# Number of layers needed to reach a target band gap in CdCl2 (R-3m)

The task is to find the number of layers at which CdCl2 (R-3m) has a band gap of 3.258 eV, to within 0.020 eV. The calculations use LDA (VWN) in FLEUR. The crystal structures were relaxed beforehand with PBE+D3(BJ), a different method from the one used for the values here. Calculations are available only at the following settings: 1, 2, 3 and 4 layers.

A first calculation at 3 layers yields 3.328 eV.

The value is above the target. One run alone does not show the direction, so we try 1 layer next and obtain 3.682 eV.

The last step went the wrong way, so the next run is on the other side, at 4 layers. It gives 3.253 eV.

This is close enough to 3.258 eV to stop, after three runs in total.